The task: find, among 8 crystals of space group I4mm, a crystal whose formation energy equals -1.335 eV/atom to within 0.050 eV/atom. PBEsol calculations in Quantum ESPRESSO handle one candidate at a time. For each candidate, the table gives the mean nearest-neighbour distance known from earlier calculations.

<table>
<tr><th>candidate</th><th>mean nearest-neighbour distance (Å)</th></tr>
<tr><td>HfTaNbC3</td><td>2.2250</td></tr>
<tr><td>YSc2In2N5</td><td>2.2548</td></tr>
<tr><td>AlCoPtRu2</td><td>2.5739</td></tr>
<tr><td>AlCoNi</td><td>2.4367</td></tr>
<tr><td>YSc2Ga2N5</td><td>2.1029</td></tr>
<tr><td>ScGaInN3</td><td>2.1147</td></tr>
<tr><td>TiNbMo</td><td>2.7093</td></tr>
<tr><td>YSc2Al2N5</td><td>2.0817</td></tr>
</table>

To choose candidates, we use a trend from earlier results: among crystals of space group I4mm, a larger mean nearest-neighbour distance mostly comes with a higher formation energy.

A first calculation for AlCoPtRu2 yields -0.103 eV/atom. Too high, so we turn to a smaller mean nearest-neighbour distance and pick YSc2Al2N5 (2.0817 Å). The result is -1.543 eV/atom. A linear estimate from the last two results suggests a mean nearest-neighbour distance of roughly 2.1528 Å. The closest remaining candidate is ScGaInN3 (2.1147 Å), which yields -0.645 eV/atom. Since the value is too high, we choose YSc2Ga2N5, with a smaller mean nearest-neighbour distance of 2.1029 Å, and obtain -1.170 eV/atom. After four runs, the search stops short of the target of -1.335 eV/atom. Together, the rule and the results place the mean nearest-neighbour distance between 2.0817 Å and 2.1029 Å, but no untried candidate lies in that interval. YSc2Ga2N5 comes closest, at -1.170 eV/atom.